This search looked for the share of Se replaced by I at which InCuSe2 (R3m) had a lattice parameter c of 22.1987 Å, within 0.1000 Å. All runs used PET-OMAD-S in UPET. Only the settings 0, 7.14, 12.5 and 25 % were accessible to the calculations.

We started at 0 %, which gave 19.9562 Å.

The opening run sat at one end of the range of settings, and its result was too low. That left settings on one side only, and the run at 7.14 % that followed gave 20.0872 Å.

The result improved but still missed the target, so the search moved further, to 12.5 %, giving 20.3346 Å.

Going further in the same direction, we ran the calculation at 25 % and obtained 22.2156 Å.

That result was close enough to 22.1987 Å, so the search stopped after four runs.